# Finding a target formation energy among crystals that contain yttrium

This entry searches 12 crystals that contain yttrium for a formation energy of −1.30 eV/atom, within 0.10 eV/atom. Each candidate is calculated in turn with PBEsol in GPAW 26.7.0. The table lists the mean nearest-neighbour distance of each candidate, taken from earlier calculations.

```json
[
  {"candidate": "YSc3In2N6 (C2/m)", "mean nearest-neighbour distance (Å)": 2.2602},
  {"candidate": "Y2TeO6 (R-3)", "mean nearest-neighbour distance (Å)": 1.9726},
  {"candidate": "YVO4 (I4_1/a)", "mean nearest-neighbour distance (Å)": 1.8265},
  {"candidate": "YTaO4 (Cmmm)", "mean nearest-neighbour distance (Å)": 2.0226},
  {"candidate": "LuYO3 (P3m1)", "mean nearest-neighbour distance (Å)": 2.2299},
  {"candidate": "YScIn2N4 (P2/m)", "mean nearest-neighbour distance (Å)": 2.3005},
  {"candidate": "CsYF4 (R-3m)", "mean nearest-neighbour distance (Å)": 2.3321},
  {"candidate": "YNi2P2 (I4/mmm)", "mean nearest-neighbour distance (Å)": 2.3878},
  {"candidate": "YTaWMo3 (R3m)", "mean nearest-neighbour distance (Å)": 2.8153},
  {"candidate": "Y3ScNi4Bi4 (P-43m)", "mean nearest-neighbour distance (Å)": 2.7221},
  {"candidate": "Y3InN4 (Pm-3m)", "mean nearest-neighbour distance (Å)": 2.4048},
  {"candidate": "YAl2 (cubic Laves)", "mean nearest-neighbour distance (Å)": 2.9193}
]
```

Earlier data on crystals that contain yttrium link the mean nearest-neighbour distance to the formation energy. A larger mean nearest-neighbour distance there mostly means a higher formation energy. This directs the search.

1. The first run is for YScIn2N4. Its formation energy is −0.88 eV/atom.
2. This is too high. A crystal with a smaller mean nearest-neighbour distance is next: LuYO3, with 2.2299 Å. It gives −3.58 eV/atom.
3. The last two points, joined by a straight line, reach the target near a mean nearest-neighbour distance of 2.2895 Å. YSc3In2N6 is the nearest candidate left (2.2602 Å). It gives −1.23 eV/atom.

The crystal meets the target. No further candidates are needed.